A search was made for the biaxial strain in the (11-20) plane at which the volume per atom of Y2ZnO4 (R3m) equals 14.304 Å³ to within 0.030 Å³, using PBE as implemented in Quantum ESPRESSO. Only the settings -4.5, -3, -1.5 and 0 % can be examined, as the runs are restricted to these values.

At 0 %, the initial run yields 14.743 Å³.

Because stretching a crystal usually gives it more volume, a result that is too high points to the side of the range where -3 % lies, and the run at that setting gave 14.320 Å³. This is close enough to the target of 14.304 Å³, and the search ended after two runs.